This section looks for a minimum direct gap of 4.02 eV, to within 0.10 eV, among 13 crystals of space group I4/m. The minimum direct gap of each candidate is computed separately with LDA in FLEUR MaX-R8.1. All calculations start from structures relaxed with PBEsol.

The mean atomic mass of each candidate is already known and is listed below.

| candidate | mean atomic mass (u) |
|---|---|
| Sr2TaGaO6 | 52.19 |
| Ba2ZrPbO6 | 66.91 |
| Sr2TiSnO6 | 43.78 |
| B2Te5 | 94.23 |
| Sr2HfTiO6 | 49.76 |
| HfTiPb2O6 | 73.68 |
| Sr2HfSnO6 | 56.84 |
| Ba2CaWS6 | 69.09 |
| Sr2ZrSnO6 | 48.12 |
| Sr2ZrTiO6 | 41.03 |
| ZrSnPb2O6 | 72.03 |
| Sr2ZrHfO6 | 54.09 |
| Mg4ZnO5 | 24.26 |

The choice is guided by earlier results for crystals of space group I4/m, in which a higher mean atomic mass mostly coincides with a smaller minimum direct gap. Starting with ZrSnPb2O6, the result is 2.36 eV. This lies below the target. With its lower mean atomic mass of 48.12 u, Sr2ZrSnO6 is calculated next and gives 4.04 eV. With a result inside the tolerance, this is the crystal sought, found after two runs.